We look for a crystal among 11 crystals that contain antimony whose mean nearest-neighbour distance is 2.77 Å, to within 0.04 Å. Each candidate is calculated in turn with SevenNet-0+D3(BJ), using SevenNet.

To guide the choice, the table below gives the known mean atomic mass of every candidate.

```
candidate          mean atomic mass (u)
KNa4AuSb2 (R-3m)                  71.44
In2Sb2Te3Se3 (Cm)                109.29
In2BiSbTe6 (R3m)                 132.60
SbSeI (Pnma)                     109.21
Sb2Se3 (C2/m)                     96.09
SbAsTeSe2 (R3m)                   96.44
SrTaSbO6 (F-43m)                  54.04
AlGa5Sb6 (P3m1)                   92.18
Al4SbAs3 (Cm)                     56.81
Ta2VSbO10 (Pm)                    49.61
TaSbBr8 (P2/m)                    94.19
```

For crystals that contain antimony, previous results indicate that the mean nearest-neighbour distance is mostly larger where the mean atomic mass is higher. This trend is used to choose candidates. Starting with SbSeI, we obtain a mean nearest-neighbour distance of 2.82 Å. To bring the value down, we go to a lower mean atomic mass. The candidate SbAsTeSe2, at 96.44 u, gives 2.78 Å. Since this is within the tolerance of the target, no further crystals need to be examined.